# Finding a suitable ionisation energy among films that contain selenium

One by one, 13 films that contain selenium are calculated with PBEsol in GPAW, with the goal of finding an ionisation energy of 5.314 eV within 0.060 eV.

Earlier calculations give the mean nearest-neighbour distance of each candidate, as listed in the following table.

```
candidate         crystal structure                    film  mean nearest-neighbour distance (Å)
SnSe(001)                 rock salt                  14.9 Å                               2.8389
HgSe(110)                         –  9 Å, Se at the surface                               2.5969
Cd3Se2S(010)                   Imm2                  19.1 Å                               2.5444
Tl3AsSe3(11-20)                 R3m                  14.7 Å                               2.6757
BeCd4Te3Se2(010)                 Cm                   8.7 Å                               2.5130
CdSnTeSe(11-20)                 R3m                   8.5 Å                               2.7202
MgHgSe2(11-20)                  R3m                   4.3 Å                               2.5304
CdPbSe2(100)                 Pmn2_1                   8.1 Å                               2.6470
Zn3SeS2(100)                   Imm2                   7.7 Å                               2.2905
InCuSe2(110)                  I-42d                   6.1 Å                               2.4047
PbSe(001)                 rock salt                  18.5 Å                               2.9048
Hg6Te5Se(010)                    Cm                  20.5 Å                               2.7394
BaSeS3(100)                  P2_1/m                  10.9 Å                               2.3946
```

For films that contain selenium, earlier results indicate that the ionisation energy is mostly lower where the mean nearest-neighbour distance is larger. This relation helps in choosing which candidate to try. The search starts with Zn3SeS2(100), whose ionisation energy is found to be 5.934 eV. Since the value is too high, we move to a crystal with a larger mean nearest-neighbour distance, namely BeCd4Te3Se2(010) at 2.5130 Å. Its result is 5.505 eV. A linear estimate from the last two results suggests a mean nearest-neighbour distance near 2.6121 Å. The closest remaining candidate is HgSe(110), with 2.5969 Å, which yields 5.304 eV. Since this result falls within the tolerance, this is the crystal that was sought, found after three runs.